Which of 13 mercury-doped crystals has a substitution energy of 5.4 eV, within 0.2 eV? We calculate the substitution energy for one candidate at a time with PET-OMat-S in UPET 0.3.1. Previous calculations provide the distance to the site's neighbours of each candidate. The table lists them.

```
candidate	crystal structure	defect	mean distance to neighbours (Å)
Cu3PSe4	Pmn2_1	Hg-doped, cell of 32 atoms	2.7082
NbAl2Ni	I-4m2	Hg-doped, cell of 36 atoms	2.8235
In2O3	R-3c	Hg-doped, cell of 30 atoms	2.3822
Cu3Au	Cu3Au type	Hg-doped, cell of 32 atoms	2.6980
ZnCd2S3	P3m1	Hg-doped, cell of 24 atoms	2.5716
Sr3CdF8	Pm-3m	Hg-doped, cell of 48 atoms	2.4920
ZnCdSi2As4	I-4	Hg-doped, cell of 64 atoms	2.6633
In2Au	antifluorite	Hg-doped, cell of 24 atoms	2.9914
Ga3InP4	R3m	Hg-doped, +3% biaxial strain in the (0001) plane, cell of 32 atoms	2.5457
VGaC2	Cm	Hg-doped, cell of 40 atoms	2.3019
InGaZnO4	R3m	Hg-doped, cell of 28 atoms	2.1802
ScAl2InS6	R3	Hg-doped, cell of 40 atoms	2.9013
ZrHfAl4C5	R3m	Hg-doped, cell of 33 atoms	2.2761
```

The search is guided by earlier results for mercury-doped crystals: where the distance to the site's neighbours is larger, the substitution energy is mostly lower. The search begins with Hg-doped In2Au, which gives 1.0 eV. The value is too low. Hg-doped In2O3, with a smaller distance to the site's neighbours of 2.3822 Å, comes next and gives 4.4 eV. A straight line through the last two results puts the target at a distance to the site's neighbours of about 2.2030 Å. Of those left, Hg-doped InGaZnO4 comes nearest (2.1802 Å), and it gives 5.4 eV. With this result the target of 5.4 eV is met, and the search among the crystals is complete.